The target is a Poisson's ratio of 0.2926 for Ti3Co3Si2Ge (P-62m), with a tolerance of 0.0030, and the setting to be varied is the share of Co replaced by Pt. The calculations are done with PET-OMat-S in UPET 0.3.1. Only the settings 0, 33.3, 66.7 and 100 % are available for the runs.

The first calculation, at 66.7 %, gives 0.3042. Because the result is too high and a single run cannot reveal the direction to take, a further calculation follows at 33.3 %. It gives 0.2936. This is within the tolerance, and the search ends here after two runs.